The task is to find, among 10 films with (001) faces, a crystal with an ionisation energy of 11.1 eV. The tolerance is 0.1 eV. The calculations use HSE06@PBE in GPAW 26.7.0, one candidate at a time. Before these calculations, the structures were relaxed with another method. That method was r2SCAN. The following table lists the band gap of the candidates. Each value is taken from earlier calculations.

```
candidate        crystal structure    film  band gap (eV)
SnO2(001)                     Pbcn  13.1 Å           2.11
NaBF4(001)                    Cmcm  10.3 Å          10.05
Al2Ga2GeO8(001)               C2/m  22.9 Å           3.37
InI(001)                      Cmcm   9.3 Å           2.33
BiPO4(001)                    Cmcm   3.6 Å           4.60
YAsO4(001)                  I4_1/a   8.4 Å           5.79
MgGeO3(001)                   Pnma   7.4 Å           3.46
ZnS(001)                  P4_2/mnm  11.4 Å           3.58
GeO2(001)                 P4_12_12   9.0 Å           4.07
AgCl(001)                rock salt   8.2 Å           2.56
```

Earlier results for films with (001) faces show a pattern. Those with a larger band gap mostly have a higher ionisation energy. This guides our choice among them.

First, YAsO4(001) is calculated. Its ionisation energy is 8.7 eV. The value is too low. We therefore choose a crystal with a larger band gap. That crystal is NaBF4(001), with 10.05 eV. It gives 11.1 eV. The result lies within the tolerance. So this is the crystal sought.